### Finding the biaxial strain in the (001) plane at which Al4CoRh2Ru (P4mm) has the mean nearest-neighbour distance we want

Here is the question. At which biaxial strain in the (001) plane does the mean nearest-neighbour distance of Al4CoRh2Ru (P4mm) reach 2.5202 Å, within 0.0020 Å? We answer it with r2SCAN calculations in VASP. There are runs at -2.25, -1.5, -0.75 and 0 %. Those are the only settings we can use.

The search begins at 0 %, which gives 2.5329 Å. The value came out too high. What we know is that stretching a crystal usually moves its atoms apart. So -0.75 % is the sensible next step. It gives 2.5246 Å. A linear estimate from the last two points puts the target near -1.15 %. We run at -1.5 %, the closest available setting. That gives 2.5162 Å. The target 2.5202 Å lies between the results for -1.5 % and -0.75 %. These two are neighbours among the settings. Neither result is within the tolerance. The closest is -1.5 %, with 2.5162 Å. A straight line between the two results reaches the target at about -1.14 %.